Among 13 crystals of two elements, we look for an elastic constant C33 of 264 GPa, within 10 GPa. Calculations with PET-MAD-S 1.6+D3(BJ) in UPET test the candidates one after another.

From earlier calculations, we already have the mean nearest-neighbour distance for each candidate:

| candidate | structure | mean nearest-neighbour distance (Å) |
|---|---|---|
| MgBr2 | R-3m | 2.6682 |
| Sn3N4 | P6_3/m | 2.0287 |
| AlSb | wurtzite | 2.6620 |
| GaSe | P-6m2 | 2.4478 |
| HfO2 | P4_2/nmc | 2.0559 |
| AuCl | P4_2/ncm | 2.3330 |
| SnSe2 | CdI2 type | 2.7121 |
| MoS2 | R3m | 2.4039 |
| Bi2Te3 | R-3m | 3.0949 |
| WO2 | P6_3/mmc | 2.0423 |
| HfSe2 | CdI2 type | 2.6633 |
| AlN | wurtzite | 1.8817 |
| MoSe2 | R3m | 2.5245 |

The choice is guided by earlier results. In crystals of two elements, a larger mean nearest-neighbour distance mostly comes with a lower elastic constant C33.

First up: MoS2, with an elastic constant C33 of 50 GPa. Below target, so the search turns to a smaller mean nearest-neighbour distance. AlN has 1.8817 Å and gives 364 GPa. Next comes a linear estimate: a mean nearest-neighbour distance of about 2.0480 Å. That points to WO2, whose mean nearest-neighbour distance is 2.0423 Å. It gives 47 GPa. Draw a straight line through the last two results. It reaches the target near a mean nearest-neighbour distance of 1.9324 Å. The closest remaining candidate is Sn3N4 (2.0287 Å), which gives 261 GPa. The result matches 264 GPa within the tolerance. The search among the crystals stops here.